Pressure as a control on the mean nearest-neighbour distance of AlNiRu2 (Heusler)

We search for the pressure that brings the mean nearest-neighbour distance of AlNiRu2 (Heusler) to 2.544 Å within 0.001 Å, using SevenNet-l3i5 in SevenNet 0.13.0. Runs are available at 0, 2, 4, 6 and 8 GPa and at no other setting.

The first run, at 0 GPa, gives 2.564 Å. With the value too high, the study turns to the side that the physics favours, because pressure usually brings the atoms closer together. It runs 2 GPa and obtains 2.557 Å. The last two runs define a straight line that hits the target at about 5.7 GPa. We calculate at the nearest available setting, 6 GPa, which gives 2.544 Å. With this the search reaches 2.544 Å within the tolerance and stops.